We want to know at which biaxial strain in the (0001) plane the strain normal to the plane of AlBiO3 (R3m) comes to 0.354 %, allowing 0.070 % either way. PBEsol calculations in Quantum ESPRESSO 7.5 will tell us. In this exercise, calculations are limited to -2.4, -1.2, +1.2 and +2.4 %.

We start at +2.4 % and get -0.637 %. The current value is too low. We know that a crystal that is stretched in a plane usually gets thinner across it. That points to +1.2 % as the next setting, and it gives -0.336 %. A linear estimate based on the last two runs points to about -1.6 %. We take the nearest available setting, -1.2 %, which gives 0.375 %. That meets the target of 0.354 % within the tolerance, and the search ends.